Pressure and the mean nearest-neighbour distance of Al4P2TeSe (Fmm2)

The pressure is sought at which the mean nearest-neighbour distance of Al4P2TeSe (Fmm2) comes to 2.4608 Å, to within 0.0009 Å. Runs use PBEsol with GPAW. The entries for this crystal cover 0, 1.5, 3 and 6 GPa and no other settings.

First run: 0 GPa, giving 2.4672 Å. The current result is too high, and pressure usually brings the atoms closer together. The search therefore moves to 3 GPa. This gives 2.4559 Å.

The last two results, joined by a straight line, point to about 1.7 GPa. At 1.5 GPa, the nearest setting, the result is 2.4610 Å. With this run the target of 2.4608 Å is reached within the tolerance, after three runs in all.